Finding the share of Ti replaced by Hf that gives TiO2 (rutile) a chosen band gap

In this part I wanted to find out at which share of Ti replaced by Hf the band gap of TiO2 (rutile) reaches 2.045 eV, within 0.060 eV. To answer this I ran calculations with PBEsol in the unnamed plane-wave code. Runs were possible only at 0, 25, 50, 75 and 100 %, so I had to choose from these values.

At 0 %, where I began, the value came out as 1.869 eV. Since I had started at one end of the range and the result was too low, I could only move in one direction. I chose 25 % next, and it gave 2.016 eV. Since this lies within the tolerance, I took it as the final result and stopped.